I want to find the thickness of a film with (11-20) faces at which the surface energy of ZrMoN2 (P-6m2) reaches 2.52 J/m², within 0.01 J/m², using PBEsol calculations in SIESTA. For this, I am restricted to runs at 4.4, 5.9, 7.3 and 8.8 Å.

First setting tried: 4.4 Å. Result: 2.62 J/m². My starting point was already at the end of the range, and the result there was too high. That leaves only one direction to go, so the next run was 7.3 Å, which gave 2.48 J/m². Target bracketed by 4.4 Å and 7.3 Å. Next run at 5.9 Å, in between: 2.52 J/m². Close enough to 2.52 J/m². Search done.